### Adjustment of biaxial strain in the (001) plane to reach a target band gap in Ge4TeSe2S (Pm)

The search concerns Ge4TeSe2S (Pm) and asks which biaxial strain in the (001) plane brings its band gap to 0.711 eV, within 0.004 eV. The answer is obtained from rVV10 calculations in VASP. Calculations are available only at -1.5, -1, -0.5 and 0 %.

A first calculation at −1.5 % yields 0.522 eV. A value that is too low at the very edge of the range leaves only one direction open. Accordingly, −1 % is tried next, with a result of 0.616 eV. On a linear estimate from the last two points, the target would be met at about −0.49 %. A run at −0.5 %, the nearest setting available, gives 0.708 eV. This lies within the tolerance, and no further runs are required.